# Selecting from crystals of space group I-42d that contain arsenic by band gap

Which of 8 crystals of space group I-42d that contain arsenic has a band gap of 1.80 eV, within 0.02 eV? We calculate the band gap candidate by candidate with HSE06@PBE in GPAW. Before these calculations, we relax the crystal structures with r2SCAN.

The mean atomic mass is already known for every candidate. The table lists it:

```json
[
  {"candidate": "BeSiAs2", "mean atomic mass (u)": 47},
  {"candidate": "CdSiAs2", "mean atomic mass (u)": 73},
  {"candidate": "MgSiAs2", "mean atomic mass (u)": 51},
  {"candidate": "MgSnAs2", "mean atomic mass (u)": 73},
  {"candidate": "MgGeAs2", "mean atomic mass (u)": 62},
  {"candidate": "ZnSiAs2", "mean atomic mass (u)": 61},
  {"candidate": "CdGeAs2", "mean atomic mass (u)": 84},
  {"candidate": "AlInAs2", "mean atomic mass (u)": 73}
]
```

Among crystals of space group I-42d that contain arsenic, a higher mean atomic mass has mostly gone together with a smaller band gap in earlier results, and the search makes use of this. For MgSnAs2, the first candidate, we obtain a band gap of 1.16 eV. Too low. Next comes ZnSiAs2, with a lower mean atomic mass of 61 u. We obtain 1.77 eV. To raise the result, we pick MgSiAs2, whose mean atomic mass is lower at 51 u. The calculation gives 1.80 eV. With its value inside the tolerance around the target of 1.80 eV, this crystal completes the search after three runs.